### Search over pressure for a chosen lattice parameter c of Pd8SiGe3 (Pmm2)

The target is a lattice parameter c of 7.2049 Å for Pd8SiGe3 (Pmm2), with a tolerance of 0.0030 Å. The setting varied is the pressure. Each run uses LDA in SIESTA. Calculations are available only at 0, 4, 8 and 16 GPa.

The first run is at 0 GPa. It gives 7.2154 Å. A result that is too high calls for a change of setting. The change is chosen because pressure usually shortens the lattice parameters. 4 GPa is taken next. It yields 7.2106 Å.

By a straight line through the last two results, the target lies at about 8.8 GPa. Of the available settings, 8 GPa is nearest. It yields 7.2040 Å. The target of 7.2049 Å is reached within the tolerance. The search ends after three runs.